**Determination of the biaxial strain in the (001) plane at which Pt2SiGe (Pmc2_1) attains a target strain normal to the plane**

For Pt2SiGe (Pmc2_1), the biaxial strain in the (001) plane giving a strain normal to the plane of 3.678 %, with a tolerance of 0.300 %, was searched for. The calculations were carried out at the r2SCAN level using VASP. The accessible settings are restricted to -3, -1.5, +1.5 and +3 %, and no runs are possible at any other value.

A first calculation was made at -1.5 %, yielding 1.670 %.

So far the result is too low. It is known that a crystal that is stretched in a plane usually gets thinner across it. Accordingly, -3 % is chosen as the next setting, and 3.734 % is obtained.

This lies within the tolerance, and the search is ended.